At which biaxial strain in the (0001) plane does the band gap of Si5SnC6 (P3m1) reach 1.79 eV, within 0.02 eV? We answer this with GFN1-xTB calculations in tblite. The available settings are -2.4, -1.2, 0, +1.2 and +2.4 %. No other settings can be run.

The first run, at 0 %, gives 1.84 eV. The result is above the target. A single run cannot tell the direction, so the next one is at +1.2 %. It gives 1.94 eV. The value moved the wrong way, so we try -1.2 % on the other side. The result is 1.72 eV. We found no setting within the tolerance. The target of 1.79 eV lies between the values for -1.2 % and 0 %. Of these, 0 % is closer, at 1.84 eV. Interpolating between the two gives roughly -0.5 %.